Finding a target electron affinity among films with (11-20) faces

Among 14 films with (11-20) faces, we look for one that reaches an electron affinity of 4.55 eV, within 0.06 eV, calculating each candidate with r2SCAN in VASP. PBE provides the relaxed crystal structures that these calculations start from. Earlier calculations give the band gap of each candidate, as the following table lists.

```
candidate          crystal structure                   film  band gap (eV)
AlInP2(11-20)                    R3m                  8.1 Å            1.8
MgCd2Te3(11-20)                 P3m1                  9.3 Å            2.1
Sn2Pb3SeS4(11-20)                R3m                  8.5 Å            1.3
Al2AsP(11-20)                    R3m                 11.9 Å            1.4
Si3SnC4(11-20)                   R3m                  8.1 Å            0.2
Al2PN(11-20)                    P3m1                  5.2 Å            1.8
GaInAs2(11-20)                  P3m1                  8.4 Å            1.4
Ga2AsN(11-20)                   P3m1                  3.6 Å            2.4
Al3AsP2(11-20)                  P3m1                  9.9 Å            1.2
La2Se2S(11-20)                 P-6m2                  4.6 Å            1.5
In3SbAsN(11-20)                 P3m1                  8.3 Å            0.4
AlN(11-20)                  wurtzite                  4.7 Å            2.5
BaSnF6(11-20)                    R-3                 11.4 Å            5.8
MgZn4S5(11-20)                     –  8 Å, S at the surface            3.2
```

Earlier results for films with (11-20) faces show that those with a larger band gap mostly have a smaller electron affinity, and this guides the choice of the next candidate. Starting with Sn2Pb3SeS4(11-20), we find an electron affinity of 3.31 eV. The value falls short, so the search moves to a smaller band gap. Si3SnC4(11-20), at 0.2 eV, returns 4.85 eV. A linear estimate from the last two results points to a band gap near 0.4 eV. The closest remaining candidate is In3SbAsN(11-20) (0.4 eV), which yields 4.53 eV. This value meets the target of 4.55 eV, so the search has found its crystal.